For Mn6ZnGeC2 (P4/mmm), the shear strain between [100] and [001] is sought that gives a mean nearest-neighbour distance of 2.022 Å to within 0.001 Å. Each setting is evaluated with PBEsol in VASP. Runs can be carried out at 0, +2.25, +4.5 and +6.75 %, and at no other settings.

For the first run, at +2.25 %, the value obtained is 2.030 Å.

Because the value exceeds the target and one run gives no direction, the next calculation is made at +6.75 %, with the result 2.022 Å.

In total two runs were needed, as this result falls within the tolerance.